At which pressure does the volume per atom of MgAlNi6C2 (P4/mmm) come to 11.00 Å³, within 0.04 Å³? We answer this with PBE calculations in SIESTA 5.4.2. Calculations can be run at 0, 5, 10 and 15 GPa and at no other settings.

Starting at 15 GPa gives 10.29 Å³.

So far the result is too low, and pressure lowers the volume per atom. The search therefore moves to 5 GPa, giving 10.74 Å³.

A straight line through the last two runs reaches the target at about -0.8 GPa. The nearest available setting, 0 GPa, gives 11.02 Å³.

That lies within tolerance of the target of 11.00 Å³. The search ends after three runs.